The aim of this part is to find the strain along [001] under uniaxial stress at which the mean nearest-neighbour distance of ScAlO3 (Cm) reaches 1.836 Å, to within 0.001 Å, using rigid-ion Morse calculations in LAMMPS 22 Jul 2025. Only the settings -3.6, -2.4, -1.2 and 0 % were available for the runs.

I started with a run at 0 %, which gives 1.843 Å.

Physics gives a clear hint here: stretching a crystal usually moves its atoms apart. With the value too high, the next setting to try was −2.4 %, and it produced 1.836 Å. This value is sufficiently close to the target, and so no further runs were needed.